# Matching a given maximum zone-centre phonon frequency without LO shift among crystals that contain silver

The maximum zone-centre phonon frequency without LO shift of 11 crystals that contain silver is calculated one candidate at a time, with PBEsol in GPAW 26.7.0, until one comes within 10.0 cm⁻¹ of 151.1 cm⁻¹. The following table gives the known mean atomic mass of every candidate.

| candidate | structure | mean atomic mass (u) |
|---|---|---|
| LaAg | CsCl type | 123.39 |
| LiAg | CsCl type | 57.41 |
| CdCuAgSiSe4 | I-4 | 78.47 |
| CdAg2SiS4 | I-42m | 60.56 |
| Al3Ag | Cu3Au type | 47.20 |
| AlCu2Ag | F-43m | 65.49 |
| Cs3AgGe4 | Pmmn | 99.64 |
| TiAlCuAg | P4mm | 61.57 |
| InAg | WC type | 111.34 |
| AgI | wurtzite | 117.39 |
| Ag2HgSn | F-43m | 133.76 |

Among crystals that contain silver, earlier calculations indicate that those with a higher mean atomic mass generally have a lower maximum zone-centre phonon frequency without LO shift, and the selection was made on this basis.

For the first candidate, Al3Ag, the maximum zone-centre phonon frequency without LO shift comes out as 286.7 cm⁻¹.

The result lies above the target, so CdCuAgSiSe4, whose mean atomic mass is higher at 78.47 u, is calculated next. It yields 396.2 cm⁻¹.

The calculation for CdCuAgSiSe4 moved the result away from the target, in contradiction to the rule of thumb. The mean atomic mass alone does not decide the outcome, and further candidates are calculated. To lower the result, a candidate with a higher mean atomic mass is selected: Ag2HgSn (133.76 u), giving 99.1 cm⁻¹.

A linear estimate from the last two results places the target near a mean atomic mass of 124.08 u. The closest remaining candidate is LaAg (123.39 u), which gives 103.5 cm⁻¹.

Since the result is too low, InAg is chosen next for its lower mean atomic mass of 111.34 u. Its calculated value is 158.0 cm⁻¹.

As the result lies within the tolerance, the search ended with this crystal.